The aim here is to find the biaxial strain in the (001) plane at which In6As4PN (Pmm2) attains a strain normal to the plane of 1.4 %, to within 0.3 %. The answer comes from calculations with PBEsol, run in Quantum ESPRESSO. Within this study, a crystal can be computed at -2.4, -1.2, +1.2 and +2.4 % only.

At -2.4 %, the starting point, the calculation returns 2.8 %. It is well established that a crystal that is stretched in a plane usually gets thinner across it. As the current result was too high, the setting +1.2 % was the sensible next choice, and it returned -1.5 %. A straight line through the previous two results meets the target at approximately -1.2 %. Running at the nearest available setting, -1.2 %, gives 1.4 %. The result falls within the tolerance, which concludes the search.

The following table summarises each of these runs in turn, from the first to the last.

| strain (%) | normal strain (%) |
|---|---|
| -2.4 | 2.8 |
| 1.2 | -1.5 |
| -1.2 | 1.4 |